We look among 14 crystals that contain mercury for one with a minimum direct gap of 0.99 eV, within 0.08 eV. Each candidate is calculated separately with rev-vdW-DF2 in VASP.

Below is the mean atomic mass of each candidate, known before the search starts.

| candidate | structure | mean atomic mass (u) |
|---|---|---|
| HgWSO6 | P-42_1m | 56.9 |
| HgPbSe2 | P3m1 | 141.4 |
| HgPbS2 | P3m1 | 118.0 |
| HgI2 | P4_2/nmc | 151.5 |
| Hg2SO4 | P2/c | 71.0 |
| HgS | Pnma | 116.3 |
| HgO | Pnma | 108.3 |
| Hg2ICl | I4mm | 140.9 |
| HgPbSeS | P6_3mc | 129.7 |
| MgHgS2 | R3m | 72.3 |
| MgHgO2 | R-3m | 64.2 |
| Hg2MoO4 | P2_1/c | 80.2 |
| HgPbSe2 | Cm | 141.4 |
| Hg3Bi2S2Cl8 | C2/m | 91.2 |

Among crystals that contain mercury, a higher mean atomic mass has so far mostly gone with a smaller minimum direct gap. This guides the choice of the next candidate.

The first calculation, for Hg2ICl, gives 2.26 eV.

The value exceeds the target. Next is HgI2, with a higher mean atomic mass, namely 151.5 u. The calculation gives 0.94 eV.

We have found the crystal we were looking for, after two runs.